**Which of the films with (10-10) faces that contain sulfur has the minimum direct gap we are after?**

Among 9 films with (10-10) faces that contain sulfur, we calculate the minimum direct gap of one candidate at a time with PBEsol in GPAW, looking for one within 0.1 eV of 1.7 eV. Previous calculations provide a starting point: the mean nearest-neighbour distance of each candidate, shown here.

```
candidate         crystal structure                    film  mean nearest-neighbour distance (Å)
ZnS(10-10)                   P6_3mc                   7.7 Å                                2.212
Zn3S2O(10-10)                     –  10 Å, O at the surface                                2.110
NaS(10-10)                    P-62m                   4.4 Å                                2.419
Pb6SeS5(10-10)                P-3m1                  10.9 Å                                2.752
Al6SeC3S2(10-10)               P31m                  15.5 Å                                2.026
Pb3SeS2(10-10)                P-3m1                   7.3 Å                                2.730
Zn4Se3S(10-10)                    –  14 Å, S at the surface                                2.360
CdPb2SeS2(10-10)              P-3m1                   3.6 Å                                2.590
CdS(10-10)                NiAs type                  13.2 Å                                2.672
```

Previous results give us a rule of thumb for films with (10-10) faces that contain sulfur. When their mean nearest-neighbour distance is larger, their minimum direct gap is mostly smaller, and this guides the choice.

1. First up is Pb6SeS5(10-10), and its minimum direct gap is 0.7 eV.
2. That is too low, so the next pick has a smaller mean nearest-neighbour distance: Zn3S2O(10-10), at 2.110 Å. It gives 1.7 eV.

With this result, the search is over: this is the crystal we wanted, found after two runs.